For ZnSe (wurtzite), find the pressure at which the elastic constant C13 comes to 46.7 GPa within 0.8 GPa. Each run is a calculation with PBEsol in VASP. Runs can be done only at 0, 1, 2, 3 and 4 GPa.

Run one is made at 0 GPa and gives 38.3 GPa.

Result of the first run: too low, at an extreme setting. That leaves the settings on one side only. Next: 1 GPa, which gives 42.5 GPa.

Drawing a straight line through the last two results puts the target at about 2.0 GPa, so 2 GPa is run next and gives 46.2 GPa.

That result is close enough to the target of 46.7 GPa, and the search stops after three runs.

Below is a summary of all runs, kept in the order in which they were performed.

| pressure (GPa) | C13 (GPa) |
|---|---|
| 0 | 38.3 |
| 1 | 42.5 |
| 2 | 46.2 |